The question is at which biaxial strain in the (10-10) plane the density of La (hcp) reaches 6.41 g/cm³, within 0.01 g/cm³. We answer it with PET-MAD-S 1.6 calculations in UPET. In this protocol, the allowed settings are fixed to -2.25, -1.5, -0.75 and 0 %. Intermediate settings cannot be run.

We begin with 0 %, which yields 6.28 g/cm³. Known from physics: stretching a crystal usually lowers its density. With the current value too low, the search moves to −1.5 % and obtains 6.41 g/cm³. That is close enough to the target, and no further run is needed.